Let us find the biaxial strain in the (001) plane at which Al2Os (I4/mmm) reaches a density of 9.49 g/cm³, to within 0.02 g/cm³. We try settings one at a time, calculating each with the unnamed code at the PBE level. For this exercise, a calculation can be done at -1.6, -0.8, 0, +0.8 and +1.6 %, but not in between or beyond these values.

As a starting point we take 0 %, which gives 9.60 g/cm³. The value so far is too high. Since stretching a crystal usually lowers its density, the next setting should be +0.8 %. It gives 9.49 g/cm³. That is within the tolerance of the target, so no further runs are needed.